Sought: the biaxial strain in the (0001) plane that gives WMo3Te6Se2 (P3m1) a volume per atom of 23.94 Å³, within 0.09 Å³. All runs were made with r2SCAN+rVV10 in VASP. No settings other than -2.4, -1.2, 0, +1.2 and +2.4 % were considered in the calculations.

A first run is made at 0 %. It gives 24.44 Å³. The next run used -2.4 %, which gave 23.56 Å³. This setting was chosen on the side indicated by physics, since stretching a crystal usually gives it more volume and the preceding value was too high. The target is estimated at about -1.4 % by a straight line through the two latest runs. The nearest setting that can be used is -1.2 %, and it gives 24.00 Å³. This value lies within the tolerance, so the search was concluded after three runs.

The following table lists every run described above, in the order of execution.

| strain (%) | volume per atom (Å³) |
|---|---|
| 0 | 24.44 |
| -2.4 | 23.56 |
| -1.2 | 24.00 |